Share of Pb replaced by Sn required for a target lattice parameter a in PbS (rock salt)

The question is which share of Pb replaced by Sn brings the lattice parameter a of PbS (rock salt) to 6.001 Å, with a tolerance of 0.008 Å. It is answered with PET-OMat-S calculations in UPET 0.3.1. Results can be obtained for 0, 25, 50, 75 and 100 %, and for no setting in between or beyond.

The search begins at 25 %, which gives 5.967 Å.

The result lies below the target. With only one run the trend is unknown, so 0 % is tried next and gives 6.003 Å.

This meets the target: at 0 %, the result is 6.003 Å, after two runs in total.

Interpolated between the runs, the setting for exactly 6.001 Å is about 1.4 %.